# Share of Sn replaced by Si and the heat capacity at 300 K of Sn (diamond)

The target was a heat capacity at 300 K of 22.95 J/(K·mol of atoms), within 0.20 J/(K·mol of atoms), for Sn (diamond), to be reached by choosing the share of Sn replaced by Si. The calculations were done with PET-OMAD-S in UPET. No runs were possible at settings other than 0, 37.5, 50, 87.5 and 100 %.

At 87.5 %, the first result was 20.82 J/(K·mol of atoms). Since the result was too low and a single run did not show the direction, 50 % was tried next. The value there was 22.50 J/(K·mol of atoms). A linear estimate from the last two runs put the target at about 40 %, so the next run was at 37.5 %, the closest setting available. It gave 23.02 J/(K·mol of atoms). Since this lay within the tolerance, the search was complete.